# Lattice parameter a of Nb (Fd-3m) as a function of share of Nb replaced by Ta

Target: a lattice parameter a of 7.709 Å for Nb (Fd-3m), within 0.002 Å. Variable: share of Nb replaced by Ta. Method: optB88-vdW in CP2K. Runs can be made only at 0, 16.7, 50, 83.3 and 100 %. Settings in between cannot be run.

At 50 %, the first run gives 7.672 Å.

This is too low. One run does not show the direction. A second run at 0 % gives 7.708 Å. That meets the tolerance, and the search stops after two runs.